Calculations with r2SCAN in GPAW serve to locate the strain along [110] under uniaxial stress at which Al2AsP (P-4m2) reaches a band gap of 1.57 eV, within 0.01 eV. The available settings were limited to -1.5, -1, -0.5 and 0 %.

Starting at 0 %, the calculation gives 1.60 eV.

With the first setting already at the limit of the range and its result too high, every remaining candidate lies on one side. Next in line is -0.5 %, with a result of 1.57 eV. That result lies close enough to 1.57 eV, so no further run is needed.